The task was to find the biaxial strain in the (001) plane that brought the density of TiCrCN (Cm) to 5.904 g/cm³, within 0.010 g/cm³. Calculations were done with MACE-MPA-0 in MACE 0.3.16. The available runs covered 0, +1, +2 and +3 % and no other settings.

At 0 %, the first result was 5.972 g/cm³. The value was too high. Since stretching a crystal usually lowers its density, the next run used +1 %, which gave 5.899 g/cm³. The value was within the tolerance, which ended the search. Between the runs, interpolation gave about +0.93 % for exactly 5.904 g/cm³.